This brief seeks the biaxial strain in the (001) plane that brings the density of Ca2VN3 (C2/c) to 3.42 g/cm³ within 0.01 g/cm³, using PBEsol in VASP. Runs can be performed only at 0, +0.75, +1.5 and +2.25 %.

At +0.75 %, the first result is 3.45 g/cm³. So far the value is too high. It is known that stretching a crystal usually lowers its density. Accordingly, +2.25 % is tried next and gives 3.38 g/cm³. A straight line through the last two runs reaches the target at about +1.39 %. The nearest available setting is +1.5 %, which gives 3.42 g/cm³. That meets the target of 3.42 g/cm³ within the tolerance, and the search stops after three runs.